To find a crystal with a minimum direct gap of 4.26 eV, within 0.20 eV, candidates from a set of 11 crystals that contain nitrogen are calculated one by one. The calculations use TASK in GPAW 26.7.0. Structural relaxation was done beforehand with r2SCAN, and the values here were calculated on those structures. The search uses the mean atomic mass of each candidate, already known and given in this table.

| candidate | structure | mean atomic mass (u) |
|---|---|---|
| SrCN2 | R-3m | 31.9 |
| Ca2ZnN2 | I4/mmm | 34.7 |
| In2BN3 | P6_3mc | 47.1 |
| Sc2AlN3 | Immm | 26.5 |
| Sr2H3NO6 | P-62m | 24.0 |
| YAlN2 | C2/m | 36.0 |
| Cd2SiGeN4 | I-4 | 47.7 |
| GaN | zinc blende | 41.9 |
| InAlN2 | I-42d | 42.5 |
| AlN | wurtzite | 20.5 |
| Y2AlN3 | Immm | 41.1 |

Within crystals that contain nitrogen, previous results show an opposite trend between the two properties: as the mean atomic mass increases, the minimum direct gap mostly decreases. The next candidate is chosen with this in mind.

The first candidate is Sc2AlN3, and its minimum direct gap comes out as 2.48 eV. Too low, so the next choice is AlN, whose mean atomic mass is lower (20.5 u). The result is 5.87 eV. A linear estimate from the last two results places the target near a mean atomic mass of 23.3 u. The closest remaining candidate is Sr2H3NO6, at 24.0 u. It gives 4.31 eV. This crystal meets the target of 4.26 eV, which ends the search.